The aim is to find the pressure that brings the band gap of Ba3Ti2SnO9 (P4/mmm) to 1.810 eV with a tolerance of 0.009 eV. Calculations are carried out at the PBE level in VASP 6.6.1. Runs are available exclusively at 0, 4, 8 and 16 GPa, and no intermediate settings were examined.

At 0 GPa, the first run returns 1.733 eV. Because the first run, performed at the limiting setting, fell short of the target, the search is confined to one side, and 4 GPa is evaluated next, yielding 1.785 eV. Although the last step approached the target, it fell short, so a run further on, at 8 GPa, is made. This yields 1.831 eV. The target of 1.810 eV lies between the results for the adjacent settings 4 GPa and 8 GPa, yet neither falls within the tolerance. The closer of the two is 8 GPa, at 1.831 eV, and linear interpolation places the target at approximately 6.2 GPa.